**Identification of a crystal with a prescribed ionisation energy among films that contain oxygen**

Calculations with PBE+D3(BJ) in Quantum ESPRESSO are performed on one candidate at a time to find which of 12 films that contain oxygen has an ionisation energy of 1.73 eV, within 0.20 eV. The crystal structures had previously been relaxed with PBE.

Values of the band gap are available from earlier calculations for all candidates and are collected in the table below.

```
candidate       crystal structure                    film  band gap (eV)
AlPO4(001)                   P2_1                   9.0 Å          3.733
LaClO(100)                 P4/nmm                  10.3 Å          4.034
Ge2Sn3O10(001)                  –  8 Å, Ge at the surface          0.507
Mg2SO(110)                 P4/mmm                  19.4 Å          3.063
GeO2(001)                P4_12_12                   9.1 Å          1.922
Al2O3(11-20)                  R-3                   9.7 Å          3.703
CsRbO(11-20)                    –  8 Å, Rb at the surface          0.372
Ge2N2O(110)                     –   9 Å, N at the surface          1.690
Sr2CuO3(010)                 Immm                   8.0 Å          0.621
SnO2(110)                   I-42d                  10.3 Å          1.712
Bi2SeO2(101)               I4/mmm                   3.7 Å          1.691
SiO2(100)                       –   8 Å, O at the surface          4.600
```

In earlier results for films that contain oxygen, crystals with a larger band gap were mostly found to have a higher ionisation energy, and this was taken into account in choosing the next candidate.

1. The search is begun with SiO2(100), giving 8.61 eV.
2. The result lies above the target. Accordingly, Ge2Sn3O10(001), whose band gap of 0.507 eV is smaller, is calculated next and gives 7.37 eV.
3. The value is too high, and CsRbO(11-20), having a smaller band gap of 0.372 eV, is therefore examined. It gives 1.83 eV.

This crystal is therefore the one that was sought, and the search was concluded after three runs.